For Si (diamond), the mean nearest-neighbour distance depends on the biaxial strain in the (001) plane. Runs with r2SCAN in VASP find the biaxial strain in the (001) plane that gives 2.341 Å, within 0.001 Å. The choice of setting is limited to -2.25, -1.5, -0.75 and 0 %.

Start at 0 %. The run gives 2.355 Å. Result so far: too high. From physics, stretching a crystal usually moves its atoms apart. The search therefore continues with -0.75 %, which gives 2.348 Å. A straight line through the last two runs reaches the target at about -1.50 %. The nearest available setting is -1.5 %. It gives 2.341 Å. This matches 2.341 Å within the tolerance. The search stops after three runs.